Our task is to find the pressure at which MgZn2O3 (P6_3mc) has a volume per atom of 11.822 Å³, within 0.040 Å³. Calculations with r2SCAN, run in VASP, will answer it. The choice is restricted to 0, 3, 6 and 12 GPa, since these are the only settings at which a run can be made.

We begin at 3 GPa and obtain 11.611 Å³. So far the value is too low. Physics gives a clear hint here: pressure lowers the volume per atom. Following that hint, we move to 0 GPa and obtain 11.848 Å³.

This is within the tolerance, and the search ends here after two runs. Interpolation between the runs places exactly 11.822 Å³ at about 0.33 GPa.